**A screen of crystals of space group R32 for a target Debye temperature**

The question here is which of 8 crystals of space group R32 has a Debye temperature of 442.03 K to within 10.00 K. We calculate the Debye temperature candidate by candidate with PBEsol, using the unnamed code.

Earlier calculations give the volume per atom for every candidate, as summarised in the following table.

| candidate | volume per atom (Å³) |
|---|---|
| Pd3Se2 | 18.33 |
| AlGaO3 | 9.13 |
| Pd5Sn | 15.29 |
| GaInS3 | 19.92 |
| MnFeC2O6 | 9.75 |
| YAlO3 | 11.31 |
| GaInO3 | 11.18 |
| GaInSe3 | 23.33 |

Earlier work on crystals of space group R32 shows that their volume per atom and Debye temperature mostly move in opposite directions: a larger volume per atom tends to mean a lower Debye temperature. This informs our choice.

We begin with GaInSe3, whose Debye temperature comes out at 204.16 K. The result falls short of the target, which points to a smaller volume per atom. We therefore take Pd3Se2 (18.33 Å³) and obtain 255.90 K. This is too low, so we turn to a crystal with a smaller volume per atom: YAlO3, whose volume per atom is 11.31 Å³. It gives 597.00 K. A straight line through the last two results puts the target at a volume per atom of about 14.50 Å³. Of the candidates left, Pd5Sn comes nearest, with 15.29 Å³, and it gives 283.81 K. In short, the search comes up empty. Judging by the results so far and the rule we followed, the wanted crystal should have a volume per atom between 11.31 Å³ and 15.29 Å³, but the candidates not yet computed all lie outside this range. The closest value we obtained was 597.00 K, for YAlO3.